Screening crystals that contain lithium for a desired Young's modulus

The aim is to identify which of 13 crystals that contain lithium has a Young's modulus of 125.6 GPa, to within 5.0 GPa. The Young's modulus is calculated with SevenNet-l3i5 in SevenNet, one candidate at a time.

Values of the formation energy, obtained in earlier calculations, are available for all candidates and are given below.

```
candidate	structure	formation energy (eV/atom)
LiAu3O2	R-3m	-0.4713
LiTa2AgO6	R3	-2.3298
NaLi2Sb	Heusler	-0.5763
LiCuI2	P4/mmm	-0.6415
LiTaGeO5	Pnma	-2.3235
LiAlNi4Se8	F-43m	-0.3962
Li2TaNbS6	R-3	-0.9355
NaLiS2	P6_3/mmc	-0.8171
LiZr4CuS8	F-43m	-1.4271
NaLiTa2O6	R32	-2.6559
Li4NbZn3O8	R-3m	-1.7963
LiHf4CuS8	F-43m	-1.4390
LiAl4Cu3O8	C2	-2.1068
```

As earlier results for crystals that contain lithium show, those with a higher formation energy mostly have a lower Young's modulus, and this relationship informs the order in which candidates are examined.

For NaLi2Sb, the first crystal considered, the Young's modulus comes out as 26.8 GPa.

To raise the result, a candidate with a lower formation energy is selected, namely LiAl4Cu3O8 (-2.1068 eV/atom). It yields 94.8 GPa.

The result is below the target, which points to a crystal with a lower formation energy. For NaLiTa2O6, with a formation energy of -2.6559 eV/atom, the value obtained is 199.4 GPa.

A straight line through the last two results places the target at a formation energy of about -2.2685 eV/atom. Of the remaining candidates, LiTaGeO5 comes nearest, with -2.3235 eV/atom, and it gives 126.0 GPa.

The result matches the target of 125.6 GPa within the tolerance, so this crystal is identified as the one sought.